The aim is to find, among 12 crystals of two elements, a crystal whose minimum direct gap is 2.384 eV to within 0.200 eV. Candidates are calculated one after another using WC in ABINIT 10.8.3. The crystal structures had been relaxed beforehand with PBEsol.

The table below gives the known mean atomic mass for every candidate.

| candidate | mean atomic mass (u) |
|---|---|
| Ta2O5 (I4/mmm) | 63.1 |
| CO2 (P3_221) | 14.7 |
| SiO2 (Fd-3m) | 20.0 |
| Si5Sn3 (P-43m) | 62.1 |
| SrTe (rock salt) | 107.6 |
| SiC (zinc blende) | 20.0 |
| SiO2 (P3_221) | 20.0 |
| PbTe (rock salt) | 167.4 |
| SiC (P6_3mc) | 20.0 |
| Cu2O (Pn-3m) | 47.7 |
| TiO2 (I4_1/amd) | 26.6 |
| GeO2 (rutile) | 34.9 |

In earlier results for crystals of two elements, the mean atomic mass and the minimum direct gap mostly move in opposite directions, so that a higher mean atomic mass tends to accompany a smaller minimum direct gap. This informs the choice of candidate.

Calculation begins with Cu2O, which gives 0.522 eV.

Being too low, the last result points to a lower mean atomic mass. SiO2 (Fd-3m), with 20.0 u, is calculated next and gives 5.580 eV.

A linear estimate places the target at a mean atomic mass of about 37.5 u. The closest remaining choice, GeO2 with 34.9 u, returns 1.514 eV.

A straight line through the last two results puts the target at a mean atomic mass of about 31.7 u. Of the remaining candidates, TiO2 comes closest (26.6 u), and it gives 2.461 eV.

This is the crystal that was sought, and the search ends here.